This memo tracks a search: for AlCo (CsCl type), what pressure brings the mean nearest-neighbour distance to 2.4342 Å within 0.0020 Å? Each run uses MEAM in LAMMPS. We can run the calculations at 0, 3, 6 and 9 GPa and at no other settings.

First up is 0 GPa, giving 2.4760 Å. So far the result is too high. We know that pressure usually brings the atoms closer together, so that points to 3 GPa as the next setting. It gives 2.4614 Å. A linear estimate from the last two points puts the target near 8.6 GPa, so we run the closest setting, 9 GPa, and get 2.4353 Å. That is inside the tolerance, so the search stops here after three runs.

The table below lists every run from this memo in the order it was carried out.

```
pressure (GPa)  mean nearest-neighbour distance (Å)
0                                            2.4760
3                                            2.4614
9                                            2.4353
```